The search covers 12 crystals that contain silver. The goal is an effective electron mass within 0.03 mₑ of 0.14 mₑ, computed with PBE in the unnamed code for one candidate after another. The table lists the band gap of each candidate, taken from earlier calculations.

| candidate | structure | band gap (eV) |
|---|---|---|
| CsAgAuCl3 | Ama2 | 2.01 |
| Ag8S3O | F-43m | 1.06 |
| Ag3IBr2 | P-3m1 | 0.64 |
| KIn2AgSe4 | I-4 | 0.55 |
| Ag2ReTcO8 | I-4 | 2.08 |
| CuAg3I4 | P-43m | 1.10 |
| SrZrAg2S4 | Cmm2 | 1.11 |
| CuAg3SO | R3m | 0.62 |
| AgNbO3 | Fd-3m | 0.91 |
| Cd2AgCCl | Imma | 1.02 |
| Li4Ag4S3O | Imm2 | 1.32 |
| Li4Ag4SO3 | Imm2 | 1.13 |

Among crystals that contain silver, a larger band gap has mostly gone with a larger effective electron mass in earlier results, and the search uses this.

The search starts with Cd2AgCCl, which yields 0.24 mₑ. The result lies above the target. A crystal with a smaller band gap comes next, Ag3IBr2 (0.64 eV), and gives 0.18 mₑ. Since the value exceeds the target, we pick KIn2AgSe4, with a smaller band gap of 0.55 eV. Its result is 0.12 mₑ. This crystal is the match, and the search concludes.